We need the biaxial strain in the (110) plane that brings the density of BaZrO3 (cubic perovskite) to 6.071 g/cm³, within 0.020 g/cm³. Runs are made with PBE in CP2K. Runs are possible at -1, 0, +1 and +2 % only.

At 0 %, the first calculation gives 6.018 g/cm³.

The value so far is too low. Since stretching a crystal usually lowers its density, the next setting is -1 %. It gives 6.099 g/cm³. The search ends without a match. -1 % and 0 % are neighbours, and their results bracket 6.071 g/cm³. Both miss the tolerance. The closest is -1 % at 6.099 g/cm³. Linear interpolation puts the target near -0.7 %.